A sequence of runs with PET-MAD-S 1.6 in UPET is carried out to identify the strain along [11-20] under uniaxial stress at which the transverse strain of Ti3Nb3Al2C4 (P3m1) equals -0.3 % within 0.1 %. The settings considered here are restricted to -2, -1, +1 and +2 %.

An initial run is made at -1 % and results in 0.2 %. It is known that a crystal that is stretched in one direction usually shrinks across it. With the current value too high, the calculation was therefore repeated at +1 %, which yielded -0.2 %. The target is thus reached within the tolerance, and the search was completed after two runs.